The goal is an elastic constant C44 of 107 GPa, with a tolerance of 8 GPa, among 15 crystals of space group P6_3/mmc. We work through them one by one with PET-OMat-S calculations in UPET 0.3.1. The table below lists the mean nearest-neighbour distance for every candidate, taken from earlier calculations.

| candidate | mean nearest-neighbour distance (Å) |
|---|---|
| C | 1.544 |
| HfNb4C3 | 2.330 |
| NiPdSi | 2.426 |
| ZrAs | 2.712 |
| Nb2RuC | 2.341 |
| Ac3Si | 3.448 |
| AlInSe3 | 2.587 |
| Nb2Al3Ni | 2.580 |
| LiErTa | 2.804 |
| TaN | 2.225 |
| Ni2Sn | 2.529 |
| Zr2AgC | 2.491 |
| AlInS3 | 2.442 |
| ScTl3C3 | 2.362 |
| Co2Mo | 2.448 |

We can lean on what is known for crystals of space group P6_3/mmc. There, those with a larger mean nearest-neighbour distance have mostly shown a lower elastic constant C44, and this guides the choice.

So we try C first, and the elastic constant C44 is 466 GPa. Too high. We go to a larger mean nearest-neighbour distance and take ZrAs, whose mean nearest-neighbour distance is 2.712 Å. That gives 105 GPa. That's close enough to 107 GPa: ZrAs comes out at 105 GPa, and we needed two runs.